To identify the pressure giving a lattice parameter c of 6.5089 Å (tolerance 0.0070 Å) for CdS (wurtzite), we performed LDA calculations in GPAW 26.7.0 at several settings. Runs are available at 0, 1.5, 3, 4.5 and 6 GPa and at no other settings.

Starting at 3 GPa, we obtain 6.5474 Å. Because pressure usually shortens the lattice parameters, a result that is too high points towards 6 GPa. The calculation at that setting gives 6.4808 Å.

A straight line through the last two runs reaches the target at about 4.7 GPa. The nearest available setting is 4.5 GPa, which gives 6.5123 Å. This lies within the tolerance, and the search ends here.